Mean nearest-neighbour distance of BaO (NiAs type) as a function of biaxial strain in the (0001) plane

The aim is to set the biaxial strain in the (0001) plane so that BaO (NiAs type) reaches a mean nearest-neighbour distance of 2.741 Å, to within 0.001 Å. Calculations with PBE+D3(BJ) in GPAW 26.7.0 are used for this. Calculations can be run at -1, -0.5, 0, +0.5 and +1 %, and at no other setting.

At 0 %, the starting point, the value is 2.748 Å. So far the value is too high. Since stretching a crystal usually moves its atoms apart, the search moves to −1 %. The result is 2.735 Å. From the last two runs, a linear estimate gives roughly −0.54 %. The closest setting we can use is −0.5 %. There the value is 2.741 Å. That lies within the tolerance. The search is complete after three runs.

The runs above are summarised in the table that follows, in the order in which they were made.

\begin{tabular}{lr}
\hline
strain (\%) & mean nearest-neighbour distance (Å) \\
\hline
0 & 2.748 \\
-1 & 2.735 \\
-0.5 & 2.741 \\
\hline
\end{tabular}